**Selecting from crystals that contain sulfur by target band gap**

This brief searches 9 crystals that contain sulfur for a band gap of 1.4 eV within 0.1 eV. Candidates are calculated one by one with TASK in GPAW. Each structure had first been relaxed with r2SCAN+D3(BJ). The candidates are listed below with their mean atomic mass, which is already known.

```
candidate  structure  mean atomic mass (u)
Zr3Se2S4         P-1                  62.2
SnS2       CdI2 type                  60.9
H2C7S6           P-1                  18.6
SiGeS4        I4_1/a                  38.2
ZrSeS           P2/m                  67.4
PtSn3S8        P-3m1                  67.3
WMo3Se2S6         Cm                  68.5
WSeS           P-3m1                  98.3
PtS2       CdI2 type                  86.4
```

In crystals that contain sulfur, as earlier results show, a smaller band gap mostly accompanies a higher mean atomic mass. The search uses this as a guide.

First comes SnS2. Its band gap is 2.2 eV. As the value is above the target, WSeS is chosen next for its higher mean atomic mass of 98.3 u. It yields 1.2 eV. The straight line through the two latest results meets the target at a mean atomic mass near 90.8 u. The next candidate, PtS2 (86.4 u), returns 0.9 eV. The rule of thumb fails for PtS2, whose result lies further from the target. The mean atomic mass is not the only factor. The search goes on. As the value is below the target, Zr3Se2S4 is chosen next for its lower mean atomic mass of 62.2 u. It yields 1.4 eV. The search ends with this crystal, which meets the target after four runs.